The goal is an ionisation energy of 5.171 eV, within 0.060 eV, found among 14 films that contain scandium. The ionisation energy of each candidate is calculated in turn with HSEsol in VASP. Before the calculations, each structure was relaxed with PBE.

We have the band gap for all candidates from earlier calculations. They are listed here.

```
candidate,crystal structure,film,band gap (eV)
YScAlInN4(010),Cm,8.8 Å,2.24
YScInN3(010),Imm2,9.5 Å,2.36
ScAlGaN3(010),Imm2,6.6 Å,3.03
Li2ScBiS4(010),C2/m,9.5 Å,1.81
ScInN2(11-20),R-3m,6.6 Å,1.25
Sc2AlN3(10-10),P-3m1,13.4 Å,1.80
YScN2(001),–,"9 Å, Y at the surface",1.00
Lu2Sc2BiSb2P(11-20),–,"9 Å, P at the surface",0.64
ScAlN2(110),P4/mmm,8.7 Å,2.49
YScO3(11-20),P3m1,7.1 Å,4.19
Sc2GaN3(10-10),P-3m1,10.9 Å,1.95
Sc2AlInN4(11-20),P3m1,3.5 Å,2.78
YSc3In3Bi2N9(010),–,"7 Å, Bi at the surface",1.25
ScN(001),–,"9 Å, Sc at the surface",1.01
```

In earlier results for films that contain scandium, the ionisation energy was mostly higher where the band gap was larger. This helps decide which candidate to try.

Candidate one is ScN(001), which gives 4.115 eV. The value falls short, so we pick ScAlN2(110), with a larger band gap of 2.49 eV. Its result is 4.378 eV. Since the result is too low, we turn to ScAlGaN3(010), which has a larger band gap (3.03 eV). It gives 5.175 eV. That matches 5.171 eV within the tolerance, so this is our crystal.